**Control of mean nearest-neighbour distance in ZrNbMo2N4 (P2/m) by biaxial strain in the (001) plane**

For ZrNbMo2N4 (P2/m), the biaxial strain in the (001) plane is sought at which the mean nearest-neighbour distance equals 2.1695 Å to within 0.0010 Å. Each run uses PBEsol in the unnamed plane-wave code. The available settings are limited to -1.5, -0.75, 0, +0.75 and +1.5 %.

The first run, at 0 %, gives 2.1818 Å.

Given that stretching a crystal usually moves its atoms apart and that the present value is too high, the next run uses -0.75 %. Its result is 2.1753 Å.

A linear estimate from the last two runs places the target near -1.42 %. The closest setting that can be run is -1.5 %, and it gives 2.1689 Å.

This meets the target of 2.1695 Å within the tolerance, and no further runs are needed.